Which of 10 crystals with the Heusler structure that contain iron has an elastic constant C44 of 148.2 GPa within 1.0 GPa? Candidates are calculated one after the other with PBEsol in VASP 6.6.1.

Values of formation energy for each candidate, from earlier calculations, are listed below.

```
candidate  formation energy (eV/atom)
TiFe2Sn                        -0.367
FeRu2Sn                         0.018
FeCo2Si                        -0.402
FeCoPt2                         0.041
VAlFe2                         -0.479
FeRu2Pb                         0.413
Fe2CoRh                         0.034
TaAlFe2                        -0.498
GaFeCo2                        -0.246
AlFe2Mo                        -0.224
```

Among crystals with the Heusler structure that contain iron, a higher formation energy has mostly been found together with a lower elastic constant C44 in earlier results. This trend is used to select candidates.

For VAlFe2, the first candidate, the calculated elastic constant C44 is 142.7 GPa.

The result falls short of the target. The next candidate has a lower formation energy: TaAlFe2 (-0.498 eV/atom), which gives 147.5 GPa.

This meets the target of 148.2 GPa, so the search ends with this crystal after two runs.